Selecting, from crystals that contain aluminium, a crystal of given effective electron mass

The aim is to identify which of 11 crystals that contain aluminium has an effective electron mass of 0.618 mₑ, to within 0.020 mₑ. The effective electron mass is calculated with r2SCAN in VASP, one candidate at a time.

The following table lists the band gap of the candidates, taken from earlier calculations.

```
candidate          band gap (eV)
Sc2Al2InN5 (C2/c)            2.0
LaScAl2O6 (Fm-3m)            2.1
YAl3N4 (P-43m)               3.0
Al2InN3 (I-4m2)              2.2
LuAl4In3O12 (R3)             3.4
AlIn3Ag4Te8 (C2)             0.8
AlCuSe2 (I-42d)              1.5
AlGa2InSb4 (Cm)              0.5
Mg3AlGaO6 (R3m)              3.8
Al2CuAuSe4 (I-4)             1.1
LuSc2AlO6 (P-6m2)            4.0
```

In selecting candidates, use is made of the observation, based on earlier results for crystals that contain aluminium, that a larger band gap is mostly associated with a larger effective electron mass.

The first candidate is LuAl4In3O12, with an effective electron mass of 0.342 mₑ.

To raise the result, a candidate with a larger band gap is selected, namely LuSc2AlO6 (4.0 eV). It yields 0.605 mₑ.

The result matches the target of 0.618 mₑ within the tolerance, so this crystal is identified as the one sought.